This section searches 9 crystals of space group P-43m for an effective hole mass of 0.15 mₑ, with a tolerance of 0.02 mₑ. We compute the effective hole mass of one candidate after another with PBEsol in Quantum ESPRESSO. Previous calculations provide the band gap of all candidates, and the following table summarizes them.

\begin{tabular}{lr}
\hline
candidate & band gap (eV) \\
\hline
Si3SnC4 & 1.7 \\
Al4P3N & 0.4 \\
ScB3N4 & 2.8 \\
Cd4Se3S & 0.5 \\
TaCu3S4 & 1.9 \\
Cu4BrCl3 & 0.5 \\
AlGa3P4 & 1.5 \\
Cd4SeS3 & 0.8 \\
Ga3BP4 & 1.1 \\
\hline
\end{tabular}

The choice of candidates draws on earlier results for crystals of space group P-43m: within this group, a larger effective hole mass mostly accompanies a larger band gap. The search starts with AlGa3P4. Its effective hole mass is 0.24 mₑ. Since the result exceeds the target, the next candidate has a smaller band gap. We take Cd4SeS3 (0.8 eV) and find 0.22 mₑ. We are above the target and move to Cd4Se3S, whose band gap of 0.5 eV is smaller. This gives 0.15 mₑ. The crystal therefore satisfies the condition, and the search stops here.